# Biaxial strain in the (110) plane and the density of ZrHf2NbO8 (P-4m2)

Question: at which biaxial strain in the (110) plane does the density of ZrHf2NbO8 (P-4m2) reach 8.69 g/cm³, within 0.01 g/cm³? Calculations with PBEsol in VASP 6.6.1 answer it. Only the following settings are available: -1, -0.5, 0, +0.5 and +1 %.

First run: +1 %, giving 8.49 g/cm³. Because stretching a crystal usually lowers its density and the current value is too low, the next setting to try is +0.5 %. This yields 8.56 g/cm³. Draw a straight line through the last two results. It meets the target at roughly −0.43 %. Next run: −0.5 %, giving 8.69 g/cm³. The target was 8.69 g/cm³. This result is within the tolerance, so the search ends.